To find a crystal among 13 crystals that contain hafnium with a formation energy of −1.6971 eV/atom, within 0.1000 eV/atom, the candidates were calculated one by one with PBE, using CP2K.

The table below gives the mean atomic mass of every candidate, which was known beforehand.

\begin{tabular}{lrr}
\hline
candidate & structure & mean atomic mass (u) \\
\hline
Zr2HfSe6 & P-3m1 & 92.75 \\
ScHf5 & P-62m & 156.23 \\
Sr2HfPbO6 & P4/mmm & 65.69 \\
HfO2 & rutile & 70.16 \\
Hf5Ti5Nb2 & Pc & 109.80 \\
HfSnSe2S2 & P1 & 86.54 \\
HfTa2C3 & C2/m & 96.07 \\
HfTa5N6 & P-6m2 & 97.27 \\
ZrHf2NbN4 & P2/m & 74.64 \\
HfMoSe4 & P-4m2 & 98.39 \\
HfTiSi2Ge2 & P2 & 71.30 \\
Zr2HfGeO8 & C222 & 46.80 \\
HfSiO4 & P-6m2 & 45.10 \\
\hline
\end{tabular}

Among crystals that contain hafnium, earlier results had shown that a higher mean atomic mass was mostly accompanied by a higher formation energy. I used this to choose the next candidate. For the first candidate, Zr2HfGeO8, the calculation gave a formation energy of −2.9214 eV/atom. The result was too low. A candidate with a higher mean atomic mass was therefore chosen, ZrHf2NbN4 at 74.64 u, and it gave −1.6716 eV/atom. With this result the crystal being looked for had been found, after two runs.